At what pressure does the mean nearest-neighbour distance of TiRuO4 (P2_1/c) reach 1.945 Å, within 0.001 Å? We answer this with PBEsol calculations in VASP. Runs are limited to 0, 2.5, 5 and 10 GPa, and no intermediate settings are available.

We begin at 0 GPa, which gives 1.965 Å. Physically, pressure usually brings the atoms closer together. As the value so far is too high, the next run was made with 5 GPa, which yields 1.955 Å. The last two results define a straight line that meets the target at about 10.0 GPa. At 10 GPa, the nearest setting available, the value is 1.945 Å. This lies within the tolerance, and the search is complete after three runs in total.